The aim is to find the shear strain between [11-20] and [0001] at which GaN (wurtzite) has a band gap of 6.175 eV, within 0.005 eV. Method: M08-HX in VASP 6.6.1. Atomic positions and cells were first relaxed with HSE06. Calculations can be done at 0, +1.5, +3 and +4.5 % and at no other setting.

Starting at 0 % gives 6.199 eV.

Starting at the extreme setting left a value that is too high. Every remaining setting lies on one side. The next run uses +3 % and gives 6.137 eV.

A straight line through the last two runs reaches the target at about +1.2 %. The nearest available setting is +1.5 %, which gives 6.176 eV.

This meets the target of 6.175 eV within the tolerance, and the search ends after three runs.